For Bi6Te5Se (P3m1), the goal is a transverse strain of -0.7 % within 0.1 %, and LDA calculations in CP2K are used to find the strain along [1-100] under uniaxial stress that achieves it. Runs were possible at -2, -1, +1 and +2 % and at no other settings, which limits the question to these points.

We begin at -2 %, which yields 0.7 %.

The value so far was too high. Because a crystal that is stretched in one direction usually shrinks across it, the next run used -1 %, which gave 0.3 %.

The direction was right, the distance not yet sufficient, so the next run at +2 % gives -0.7 %.

This lies within the tolerance, so the search ends here.